Task: find the pressure at which GeO2 (rutile) has a minimum direct gap of 1.34 eV ± 0.03 eV, using PBE+D3 in CP2K 2026.2. Runs can be done only at 0, 2.5, 5, 7.5 and 10 GPa.

We start at 0 GPa and obtain 1.06 eV.

With the starting setting at one end of the range giving too low a value, all remaining candidates lie on one side. Running 5 GPa gives 1.32 eV.

The result is close enough to 1.34 eV, and the search ends here.